Using VASP at the PBEsol level, we searched for the share of P replaced by N giving InP (zinc blende) a density of 6.894 g/cm³, within 0.100 g/cm³. We can carry out calculations at 0, 25, 50, 75 and 100 %, and at no other settings.

The run at 0 % comes out at 4.768 g/cm³. Starting from an extreme setting gave a value below the target. That leaves only the settings on one side, and 25 % comes next, at 5.204 g/cm³. The result moved towards the target without reaching it. Going further, to 50 %, gives 5.694 g/cm³. That step went the right way but not far enough, so we moved on to 75 %, which gives 6.245 g/cm³. The change was in the right direction but too small, so the next run is at 100 %, giving 6.891 g/cm³. This is close enough to 6.894 g/cm³, and the search ends after five runs.